This part records a search among 13 films with (11-20) faces for an electron affinity of 4.201 eV, within 0.050 eV. Each candidate was calculated on its own with PBEsol+D3 in GPAW. All structures come from an earlier relaxation with PBEsol, and I used them as they were. Here are the candidates with their band gap, as found in earlier calculations:

<table>
<tr><th>candidate</th><th>crystal structure</th><th>film</th><th>band gap (eV)</th></tr>
<tr><td>Zn2Cd2TeS3(11-20)</td><td>P3m1</td><td>6.1 Å</td><td>1.859</td></tr>
<tr><td>Ga3SbAsP(11-20)</td><td>P3m1</td><td>8.1 Å</td><td>0.874</td></tr>
<tr><td>Al2InAsP2(11-20)</td><td>P3m1</td><td>10.0 Å</td><td>0.922</td></tr>
<tr><td>In2SbAs(11-20)</td><td>R3m</td><td>8.9 Å</td><td>0.808</td></tr>
<tr><td>AlGaAsN(11-20)</td><td>P3m1</td><td>3.6 Å</td><td>2.259</td></tr>
<tr><td>In2BAs3(11-20)</td><td>P3m1</td><td>4.0 Å</td><td>1.428</td></tr>
<tr><td>Ga3AsP2(11-20)</td><td>P3m1</td><td>5.8 Å</td><td>0.262</td></tr>
<tr><td>Cd2PI(11-20)</td><td>P3m1</td><td>10.9 Å</td><td>0.969</td></tr>
<tr><td>MgZnNF(11-20)</td><td>P-6m2</td><td>5.3 Å</td><td>1.374</td></tr>
<tr><td>SnGeSiC(11-20)</td><td>P3m1</td><td>7.4 Å</td><td>0.269</td></tr>
<tr><td>BeO(11-20)</td><td>wurtzite</td><td>8.1 Å</td><td>6.702</td></tr>
<tr><td>Bi2TeSe(11-20)</td><td>R-3m</td><td>4.7 Å</td><td>0.194</td></tr>
<tr><td>Cd2HgTe2Se(11-20)</td><td>P3m1</td><td>9.0 Å</td><td>1.060</td></tr>
</table>

Among films with (11-20) faces, the earlier calculations mostly pair a larger band gap with a smaller electron affinity. I applied this rule only to films with (11-20) faces when choosing the next candidate.

The first candidate was Zn2Cd2TeS3(11-20). Its electron affinity came out as 3.768 eV.

To bring the value up, I turned to a crystal with a smaller band gap. That was Cd2HgTe2Se(11-20), at 1.060 eV, which gave 4.202 eV.

With this result within the tolerance, the search is over after two runs, and this is the crystal I was after.